**Finding the biaxial strain in the (001) plane that gives HfTi2O5 (Cm) a chosen strain normal to the plane**

Task: find the biaxial strain in the (001) plane at which HfTi2O5 (Cm) has a strain normal to the plane of −1.9 %, give or take 0.2 %. Each run uses PBEsol in the unnamed code. Runs are only possible at -2.4, -1.2, +1.2 and +2.4 %.

At −2.4 %, the starting point, the value is 1.9 %. The current value is too high. It is known that a crystal that is stretched in a plane usually gets thinner across it. This points towards +1.2 %, which gives −0.9 %. On a straight line through the last two results, the target lies at about +2.5 %. At +2.4 %, the nearest available setting, we get −1.9 %. The result falls within the tolerance. No further runs are needed.